### Screening sheets that contain platinum for a target ionisation energy

Calculations with PBE+D3(BJ) in the unnamed plane-wave code are carried out on 12 sheets that contain platinum, one at a time, to find one with an ionisation energy of 6.04 eV, within 0.04 eV.

Values of the mean nearest-neighbour distance from earlier calculations are available for each candidate and are shown in the table below.

```
candidate,form,mean nearest-neighbour distance (Å)
ZrPtSe4,single layer,2.5814
HfPt2S6,single layer,2.4163
Pt3Se4S2,single layer,2.4498
TiPtSnSe6,3 layers,2.5471
HfPt2Se6,2 layers,2.5407
Hf4PtSe2S8,single layer,2.5158
PtSnSe4,single layer,2.5586
PtSnS4,3 layers,2.4293
PtS2,4 layers,2.3926
PdPtCl4,2 layers,2.3124
PtSn2Se2S4,2 layers,2.4931
PtSe2,2 layers,2.5177
```

The selection of candidates is guided by earlier results for sheets that contain platinum, in which a larger mean nearest-neighbour distance mostly goes with a lower ionisation energy.

The first calculation is carried out for TiPtSnSe6 and yields an ionisation energy of 5.37 eV. As the result is too low, a candidate with a smaller mean nearest-neighbour distance is taken next. For PtSnS4 (2.4293 Å), the calculation gives 5.96 eV. On a linear estimate from the last two results, the target corresponds to a mean nearest-neighbour distance of about 2.4133 Å. The candidate nearest to this is HfPt2S6, at 2.4163 Å, and the calculation gives 6.03 eV. With this result the search is complete after three runs. The crystal matches 6.04 eV within the tolerance.